### Setting the density of Ni3Si2Ge (P2_1/m) through the biaxial strain in the (001) plane

The question here is at which biaxial strain in the (001) plane the density of Ni3Si2Ge (P2_1/m) reaches 6.879 g/cm³, within 0.010 g/cm³. I answered it with PET-OMat-S calculations in UPET. Keep in mind that we can run it at -1, 0, +1 and +2 %, and at no other setting.

The first run was at 0 %, with a result of 6.947 g/cm³. The value so far is too high. Since stretching a crystal usually lowers its density, the next setting belongs on the side that corrects this, so I tried +1 %, which gives 6.877 g/cm³. That meets the target within the tolerance, so there was no need to go further. In all, the search used two runs. An interpolation between the runs suggests that exactly 6.879 g/cm³ would be reached near +0.97 %.